Data on selenium-doped crystals: selection by maximum gap near the Fermi level

Which of 8 selenium-doped crystals has a maximum gap near the Fermi level of 4.7 eV, within 0.1 eV? The maximum gap near the Fermi level is calculated for one candidate at a time, with HISS in the unnamed code. Values of the change in volume per atom from earlier calculations are given below for all candidates.

```
candidate	crystal structure	defect	change in volume (%)
Mg2C	antifluorite	Se-doped, cell of 48 atoms	2.479
ZnAl2O4	spinel	Se-doped, cell of 28 atoms	6.066
MgWO4	P2/c	Se-doped, cell of 24 atoms	12.903
Cu2ZnSnS4	I-42m	Se-doped, cell of 32 atoms	2.358
Ag2HgGeTe3S	Cm	Se-doped, cell of 32 atoms	0.810
GeO2	Pbcn	Se-doped, cell of 24 atoms	3.723
CuScO2	P6_3/mmc	Se-doped, cell of 32 atoms	2.159
Ba2LaRuO6	P-1	Se-doped, cell of 40 atoms	3.735
```

Earlier results for selenium-doped crystals show that those with a larger change in volume per atom mostly have a larger maximum gap near the Fermi level. This was used to guide the choice of candidates. Se-doped Ba2LaRuO6 is calculated first. A maximum gap near the Fermi level of 2.7 eV is obtained. The last value lies below the target. Moving to a larger change in volume per atom, Se-doped ZnAl2O4 (6.066 %) is calculated, and 4.7 eV is obtained. The target of 4.7 eV is matched within the tolerance by this crystal, and the search was closed after two runs.